The maximum zone-centre phonon frequency without LO shift of crystals of the CsCl type and the search for a match

The search covers 10 crystals of the CsCl type. The goal is a maximum zone-centre phonon frequency without LO shift of 195 cm⁻¹, within 7 cm⁻¹. One by one, candidates get an r2SCAN calculation in the unnamed code.

Earlier calculations supply one number per candidate: its bulk modulus. The table gives these numbers.

```
candidate  bulk modulus (GPa)
AlNi                   176.70
LuAu                   105.99
YCu                     74.53
AlRu                   221.74
NbMo                   224.32
LaAl                    51.44
ScCd                    73.47
ThP                    109.56
ScCu                    96.28
TiCo                   160.83
```

A rule of thumb guides the next pick. In earlier results for crystals of the CsCl type, those with a higher bulk modulus mostly have a higher maximum zone-centre phonon frequency without LO shift.

1. First up is ScCd, with a maximum zone-centre phonon frequency without LO shift of 175 cm⁻¹.
2. Too low. ScCu has a higher bulk modulus, namely 96.28 GPa, so it comes next. It gives 193 cm⁻¹.

That is close enough to 195 cm⁻¹. The search among the crystals ends here.